# Screening crystals of space group R-3m by minimum direct gap

Among 10 crystals of space group R-3m, we look for one with a minimum direct gap of 1.83 eV, to within 0.05 eV. Candidates are calculated one after another with PBE in CP2K. The geometries come from an earlier relaxation with r2SCAN.

Known in advance for every candidate: the mean atomic mass.

```
candidate  mean atomic mass (u)
TaAgN2                    79.21
LiTaN2                    53.98
CuBiCl4                   69.05
CuBiBr4                   98.69
TaCuN2                    68.13
MgCdS2                    50.21
MgZnO2                    30.42
CuBiF4                    58.09
InP                       72.90
ZrTiO4                    33.85
```

Earlier results for crystals of space group R-3m show that those with a higher mean atomic mass mostly have a smaller minimum direct gap. This guides the choice of the next candidate.

TaAgN2 is calculated first and gives 1.27 eV. The value is below the target. The next candidate, CuBiF4, has a lower mean atomic mass of 58.09 u and yields 0.74 eV. The rule of thumb fails for CuBiF4, whose result moved away from the target. So the mean atomic mass is not sufficient as a guide, and the search proceeds. Since the value is below the target, we move to a lower mean atomic mass and take MgZnO2, whose mean atomic mass is 30.42 u. The result is 2.22 eV. From the last two results, a straight line places the target near a mean atomic mass of 37.71 u. Nearest among those left: ZrTiO4 (33.85 u). Result: 1.83 eV. The tolerance is met, and the search ends with this crystal.